The aim was a minimum direct gap of 2.589 eV for TaNbO5 (Pmn2_1), with a tolerance of 0.020 eV, reached by varying the biaxial strain in the (010) plane. All runs were done in Quantum ESPRESSO at the PBEsol level. Runs were available for -1.5, -0.75, 0, +0.75 and +1.5 %, and only for these.

A first run was made at −0.75 %. It gave 2.853 eV. Too high so far. The direction could not be told from one run, so a run at 0 % was added, which gave 2.750 eV.

A straight line through the last two runs reached the target at about +1.17 %. The nearest available setting was +1.5 %, which gave 2.584 eV. With this the target of 2.589 eV was met within the tolerance, and the search stopped.